### Locating a required ionisation energy among films that contain magnesium

Among 16 films that contain magnesium, a crystal with an ionisation energy of 6.84 eV, within 0.10 eV, is sought. Candidates are calculated one after another with HSE06, using VASP. Prior to these calculations, the structures had been relaxed with PBE. The following table gives, for each candidate, the band gap taken from earlier calculations.

```
candidate        crystal structure                     film  band gap (eV)
CaMg2Bi2(11-20)                  –  10 Å, Bi at the surface          1.078
BaSrMg4N4(110)                   –  11 Å, Sr at the surface          0.458
Mg2GeSe3(11-20)              P-3m1                    3.9 Å          2.955
MgAl2N2(11-20)                R-3m                    4.5 Å          0.922
Mg2ZnO3(001)                  Immm                    4.5 Å          1.732
MgZn2CdO4(010)                Amm2                    8.0 Å          0.616
Mg3Bi2(11-20)                P-3m1                    4.7 Å          1.470
MgZnO2(11-20)                 P3m1                    4.9 Å          3.756
Mg6SiGe2(100)                 Immm                    4.5 Å          0.837
Mg2ZnCdO4(010)                  Cm                    8.4 Å          3.073
MgSiN2(010)                 Pna2_1                    6.5 Å          3.859
LiMgH3(11-20)                  R3c                    7.4 Å          3.961
MgCd2Te3(11-20)               P3m1                    7.0 Å          2.507
MgZrN2(11-20)                 R-3m                    6.4 Å          2.632
SrMg2N2(11-20)               P-3m1                    5.5 Å          0.882
SrMgTeSe(11-20)                R3m                    6.5 Å          2.519
```

For films that contain magnesium, the ionisation energy is mostly higher where the band gap is larger, according to earlier results. This relation informs the selection. The first calculation concerns MgZn2CdO4(010). Its ionisation energy comes out at 5.55 eV. Because the result lies below the target, the choice falls on a crystal with a larger band gap, namely MgCd2Te3(11-20) (2.507 eV). The calculated value is 5.93 eV. To bring the result up, a candidate with a larger band gap is needed. The next calculation is for MgZnO2(11-20), with a band gap of 3.756 eV, and gives 6.80 eV. This lies within the tolerance, and the crystal is accordingly the one being looked for.